# Finding the right biaxial strain in the (0001) plane for a chosen volume per atom in SiC (wurtzite)

At which biaxial strain in the (0001) plane does the volume per atom of SiC (wurtzite) reach 9.630 Å³, within 0.020 Å³? Calculations with Tersoff in LAMMPS can answer this. Runs were possible at a fixed set of settings only. These were -1, -0.5, 0, +0.5 and +1 %.

The first run is at -0.5 %. It gives 9.717 Å³. The search tries -1 % next and gets 9.639 Å³. The reason for this choice is simple. The value was too high, and stretching a crystal usually gives it more volume. This is close enough to the target of 9.630 Å³. The search stops after two runs.